# How I found the biaxial strain in the (100) plane for a chosen density of states near the Fermi level in PdPt3Si3Ge (Pm)

I wanted to find the biaxial strain in the (100) plane at which PdPt3Si3Ge (Pm) has a density of states near the Fermi level of 0.28 states/eV per atom, give or take 0.01 states/eV per atom, and used r2SCAN in the unnamed plane-wave code to get there. For the structures I used PBEsol relaxations done in advance, with a different method from the one used here. I can only run the calculations at 0, +1.5, +3 and +4.5 %, so the answer has to come from one of those settings.

At 0 % the first calculation gives 0.23 states/eV per atom.

A run at one limit of the range gave a value that is too low. The search can only move inward from there. Next comes +1.5 %, with a result of 0.25 states/eV per atom.

The last step helped but wasn't enough, so I went further to +3 %, which comes out at 0.27 states/eV per atom.

That falls inside the tolerance, and the search took three runs in total.